The task here is to find the strain along a shortest lattice vector under uniaxial stress that brings the film height of GePb3TeSe2S (single layer) to 3.13 Å, with a tolerance of 0.01 Å. The answer comes from calculations with PET-MAD-S 1.6 using UPET 0.3.1. Calculations are available only at the following settings: -0.75, 0, +0.75 and +1.5 %.

The first run, at 0 %, gives 3.15 Å.

This lies above the target. To learn which way the value moves, we add a run at +1.5 %, and it gives 2.95 Å.

One of the runs at 0 % and +1.5 % is above the target and the other below, so +0.75 %, between them, comes next. It gives 3.13 Å.

The result lies within the tolerance, so no further runs are needed.

The table below lists all of these runs in the order in which they were made.

\begin{tabular}{lr}
\hline
strain (\%) & height (Å) \\
\hline
0 & 3.15 \\
1.5 & 2.95 \\
0.75 & 3.13 \\
\hline
\end{tabular}